Which of the crystals that contain antimony has the volume per atom we want

The task is to find, among 15 crystals that contain antimony, a crystal with a volume per atom of 12.8 Å³, to within 0.7 Å³, calculating one candidate at a time with PET-MAD-S 1.6 in UPET.

For every candidate the mean atomic mass is already known, and here it is:

```
candidate        structure  mean atomic mass (u)
MgAgSb        half-Heusler                    85
TaSbO5              Pmc2_1                    55
Al5Ga3Sb4As4            Pm                    71
Mg3SbAs               P2/c                    54
B5SbP4                Imm2                    30
Ga3SbAsN              P3m1                    70
Sb2O3                 Fdd2                    58
Sr4RhSbO8             C2/m                    50
K4Sb3                 Cmcm                    75
Li4AgAuSb2           P-4m2                    72
Al2SbP                 R3m                    52
MgSbF5              P2_1/c                    34
Ga2InSb2P            I-4m2                    88
In3SbP2               P3m1                    88
BaLiSb               P-6m2                    89
```

For crystals that contain antimony, earlier results show that the mean atomic mass and the volume per atom mostly rise together, with a higher mean atomic mass going along with a larger volume per atom, and that guides the search.

First up is Sr4RhSbO8, which gives 14.3 Å³.

The result is too high, so a crystal with a lower mean atomic mass comes next: MgSbF5, with a mean atomic mass of 34 u. It gives 13.6 Å³.

The value lies above the target. A crystal with a lower mean atomic mass should help, so B5SbP4 (30 u) is next, giving 12.8 Å³.

This is the one we wanted, and the search ends after three runs.